Among 12 crystals that contain tungsten, a crystal is sought whose minimum direct gap equals 0.995 eV, within 0.060 eV. Each candidate is calculated in turn with PBE+rVV10L in VASP.

Known from earlier calculations, the volume per atom of the candidates is as follows.

| candidate | volume per atom (Å³) |
|---|---|
| WMoTe2Se2 (P-6m2) | 23.053 |
| WMoS4 (P-6m2) | 18.304 |
| WTeSe (P-3m1) | 23.196 |
| Cd2WMoO8 (P2) | 12.811 |
| WO3 (ReO3 type) | 14.024 |
| WTe2 (P6_3/mmc) | 25.533 |
| W2TeSe3 (P3m1) | 21.950 |
| WTeSe (P3m1) | 23.077 |
| WS2 (R3m) | 18.333 |
| WMoTe2Se2 (P3m1) | 22.980 |
| WMoTe4 (P-6m2) | 25.496 |
| WMoSe4 (P-6m2) | 20.840 |

For crystals that contain tungsten, earlier results indicate that the minimum direct gap is mostly smaller where the volume per atom is larger. This trend guides the choice.

As a starting point, WO3 is calculated, giving a minimum direct gap of 1.652 eV. Too high a result leads to WS2, a candidate with a larger volume per atom (18.333 Å³). The calculation gives 1.867 eV. With WS2, the value moves away from the target despite the rule of thumb, so the volume per atom cannot be all that counts. The search proceeds. Since the result exceeds the target, the next candidate is WMoTe4, with a larger volume per atom of 25.496 Å³. Its result is 0.940 eV. With this value inside the tolerance, the search is complete after three runs.